The aim is to find the strain along [111] under uniaxial stress that brings the transverse strain of BP (zinc blende) to 0.09 %, with a tolerance of 0.01 %. Runs were done with LDA in CP2K 2026.2. The available settings are limited to -1, -0.5, +0.5 and +1 %.

At +1 %, a value of −0.08 % is obtained. The value so far is too low. Since a crystal that is stretched in one direction usually shrinks across it, the next run uses +0.5 %, which gives −0.04 %.

The linear estimate based on the last two points is about −1.12 %. Since −1 % is the nearest setting that can be used, it was run next and yields 0.09 %. The target of 0.09 % is thus met within tolerance, and the search stops here.